### Tuning the mean nearest-neighbour distance of Ga2SeS (P-6m2) by changing the biaxial strain in the (0001) plane

Here we want to know what biaxial strain in the (0001) plane brings the mean nearest-neighbour distance of Ga2SeS (P-6m2) to 2.394 Å, within a tolerance of 0.001 Å. Each step is a calculation with PBE+D3(BJ) using VASP. Before you choose, check which settings are available. The calculations exist only for -1.5, -1, -0.5 and 0 %.

At -0.5 %, the first run comes out at 2.402 Å. So far the value is too high. Since stretching a crystal usually moves its atoms apart, the next setting should lie on the side this points to, so we try -1.5 %. It gives 2.394 Å. Here the result matches the target of 2.394 Å within the tolerance, and the search ends.